# A search through crystals that contain indium for a wanted value of band gap

The task is to find, among 11 crystals that contain indium, one whose band gap is 0.824 eV to within 0.100 eV. Each candidate is calculated in turn with mBJ in VASP. The crystal structures used here had been relaxed beforehand with PBE.

The table below lists the candidates with their mean atomic mass, which is already known.

| candidate | structure | mean atomic mass (u) |
|---|---|---|
| LiInPt2F8 | I422 | 55 |
| Al3In5O12 | P1 | 42 |
| Al2GaIn2N5 | Cm | 42 |
| InSb | wurtzite | 118 |
| ScInSe3 | P6_3/mmc | 79 |
| Al3InO6 | Cm | 29 |
| In2CdO4 | spinel | 58 |
| Sc4InN5 | I4/mmm | 36 |
| InCuSe2 | I-42d | 84 |
| Y2GaInO6 | P-6m2 | 46 |
| In6P5N | C222 | 71 |

For crystals that contain indium, earlier results suggest that the band gap tends to be smaller when the mean atomic mass is higher. We let this guide the search.

We start with In2CdO4. The calculation gives 2.887 eV.

This is too high, so we turn to a crystal with a higher mean atomic mass: InCuSe2, with 84 u. It gives 0.299 eV.

Drawing a straight line through the last two points, we expect the target near a mean atomic mass of 79 u. The closest remaining candidate is ScInSe3, at 79 u, which yields 0.848 eV.

That matches the target of 0.824 eV, and the search is complete.